Search over biaxial strain in the (100) plane for a wanted density of Cd2SeS (C2/m)

Sought: the biaxial strain in the (100) plane at which Cd2SeS (C2/m) has a density of 6.332 g/cm³, within 0.010 g/cm³. Calculations with PBE in VASP 6.6.1. The available settings are limited to -1.5, -0.75, 0, +0.75 and +1.5 %.

At +1.5 % the value is 6.100 g/cm³. The value so far is too low. Since stretching a crystal usually lowers its density, the next setting is 0 %, which gives 6.217 g/cm³. A straight line through the last two runs reaches the target at about −1.47 %. The nearest available setting, −1.5 %, gives 6.333 g/cm³. That matches 6.332 g/cm³ within tolerance, and the search stops here, after three runs.